The goal is a crystal with a formation energy of -0.284 eV/atom, within 0.030 eV/atom. The candidates are 12 crystals that contain tantalum. We compute them one after another with PBEsol in the unnamed code. For each candidate, the mean nearest-neighbour distance is known from previous calculations. These values are shown below.

```
candidate   structure  mean nearest-neighbour distance (Å)
TiTaCN           P3m1                                2.153
Ta2NbAl12W       Pmmm                                2.695
TaNbSb2          Imm2                                2.772
TaVMoP3          P3m1                                2.418
TaPt2Mo5        P-4m2                                2.557
TiTa2C3        I4/mmm                                2.162
LiTaCu2Te4      P-42m                                2.603
TiTaRu2        P4/mmm                                2.660
Ta8Pd          I4/mmm                                2.814
TiTa2NbCo8       P3m1                                2.458
TiTa2C3         P-3m1                                2.192
TaN          wurtzite                                1.965
```

The choice of candidates follows a trend in earlier results for crystals that contain tantalum. There, a larger mean nearest-neighbour distance mostly comes with a higher formation energy.

TiTaRu2 is calculated first. The result is -0.533 eV/atom.

The value lies below the target, so we move to a larger mean nearest-neighbour distance. TaNbSb2 has 2.772 Å and gives -0.112 eV/atom.

A straight line through the last two results puts the target at a mean nearest-neighbour distance of about 2.726 Å. Among the remaining candidates, Ta2NbAl12W comes nearest, at 2.695 Å. It gives -0.299 eV/atom.

It matches -0.284 eV/atom within the tolerance. The search ends after three runs.